Which of 13 crystals of space group Cmmm that contain palladium has a shear modulus of 102 GPa, within 2 GPa, is determined with MACE-MPA-0 in MACE 0.3.16, the shear modulus being calculated for one candidate at a time. The candidates are listed below together with their formation energy, taken from earlier calculations.

```json
[
  {"candidate": "LaNiPd4", "formation energy (eV/atom)": -0.5395},
  {"candidate": "Ni5Pd2Pt", "formation energy (eV/atom)": 0.0080},
  {"candidate": "Co3Pd", "formation energy (eV/atom)": 0.0959},
  {"candidate": "Ni3Pd", "formation energy (eV/atom)": 0.0578},
  {"candidate": "LaGaInPd", "formation energy (eV/atom)": -0.7199},
  {"candidate": "SrPd4Pt", "formation energy (eV/atom)": -0.4242},
  {"candidate": "CoPdIr2Si8", "formation energy (eV/atom)": -0.4178},
  {"candidate": "TiNbPd14", "formation energy (eV/atom)": -0.3189},
  {"candidate": "LaNi4Pd", "formation energy (eV/atom)": -0.3593},
  {"candidate": "Ni2PdPt", "formation energy (eV/atom)": -0.0462},
  {"candidate": "MnFePdPt", "formation energy (eV/atom)": -0.1391},
  {"candidate": "Mn3Ni4Pd", "formation energy (eV/atom)": -0.0690},
  {"candidate": "Fe4Co3Pd", "formation energy (eV/atom)": -0.0095}
]
```

The choice is guided by earlier results for crystals of space group Cmmm that contain palladium, in which those with a higher formation energy mostly have a higher shear modulus.

As the first candidate, LaGaInPd is calculated, and its shear modulus comes out as 29 GPa. This is too low, so a crystal with a higher formation energy is taken next: Co3Pd, with 0.0959 eV/atom. It gives 101 GPa. The target is met by this crystal, so no further candidates are examined.